The question considered here is which share of In replaced by Al gives InN (zinc blende) a longitudinal speed of sound of 5.2 km/s, to within 0.3 km/s. It is answered with SevenNet-l3i5 calculations carried out in SevenNet 0.13.0. The set of settings at which calculations were possible is limited to 0, 25, 50, 75 and 100 %.

A first run is made at 25 %, giving 6.0 km/s. The result exceeds the target, but one run alone does not show which way to move. A second run at 75 % gives 8.1 km/s. The last two results, joined by a straight line, indicate a setting of about 6 %. The next run uses the closest available value, 0 %, and gives 5.3 km/s. This value meets the target of 5.2 km/s within the tolerance, so no further runs are required.